To find which of 9 crystals of three elements reaches a mean nearest-neighbour distance of 2.791 Å within 0.030 Å, the candidates are calculated one by one with r2SCAN in the unnamed code.

For all candidates, the known mean atomic mass is given in the following table.

```
candidate,structure,mean atomic mass (u)
Zr3HfC4,Pm-3m,63
Ca3GeO,Pm-3m,42
MnBiO3,R3,62
WMoC2,P-3m1,76
Si2GeO6,C2,25
Ta2VN3,Amm2,76
ScAuSn,half-Heusler,120
Na2MoO4,Cmcm,29
CaCd3O4,Pm-3m,55
```

The choice of the next candidate draws on earlier results for crystals of three elements: there, a higher mean atomic mass mostly accompanies a larger mean nearest-neighbour distance.

For Zr3HfC4, the first candidate, the mean nearest-neighbour distance comes out as 2.347 Å. Next comes ScAuSn, chosen for its higher mean atomic mass of 120 u because the last result was too low, and it yields 2.799 Å. The tolerance is satisfied, which identifies this crystal as the one the search was looking for.